This search concerns In2PN (R3m): which biaxial strain in the (0001) plane brings its density to 5.52 g/cm³, within 0.01 g/cm³? Each run is a calculation with PET-OMAD-S in UPET. The runs are restricted to the settings -1, 0, +1 and +2 %. Intermediate values cannot be computed.

Starting at 0 %, the result is 5.67 g/cm³. The value obtained is too high. Physically, stretching a crystal usually lowers its density. The search accordingly proceeds to +2 %, with a result of 5.51 g/cm³. The result lies within the tolerance of the target value, so the search is complete after two runs.